### Search among sheets that contain bismuth for a given ionisation energy

The question is which of 10 sheets that contain bismuth has an ionisation energy of 5.21 eV, within 0.03 eV. The ionisation energy is calculated with LDA in SIESTA, one candidate after the other. The crystal structures were relaxed with PBE+D3(BJ) before these calculations. The table lists the band gap of each candidate from earlier calculations.

| candidate | form | band gap (eV) |
|---|---|---|
| Bi3SbTe6 | 2 layers | 0.51 |
| Bi2Se3 | 3 layers | 0.36 |
| Bi5SbTe9 | 2 layers | 0.53 |
| BiSbTe2Se | 3 layers | 0.32 |
| Bi2S2O | single layer | 0.87 |
| Bi2Te3 | 2 layers | 0.56 |
| BiSbSe3 | single layer | 0.69 |
| BiSb3Te3Se3 | 2 layers | 0.40 |
| BiSbTe3 | single layer | 0.86 |
| MnBi2Te4 | 2 layers | 0.48 |

In earlier results for sheets that contain bismuth, the band gap and the ionisation energy mostly rise together. A larger band gap points to a higher ionisation energy. This guides the search.

1. The search begins with MnBi2Te4, which gives 4.73 eV.
2. This is too low. So a crystal with a larger band gap is next: BiSbSe3, with 0.69 eV. It gives 5.87 eV.
3. A straight line through the last two results puts the target at a band gap of about 0.57 eV. Among those left, Bi2Te3 comes nearest (0.56 eV). It gives 5.23 eV.

The search is complete. This is the crystal it was looking for.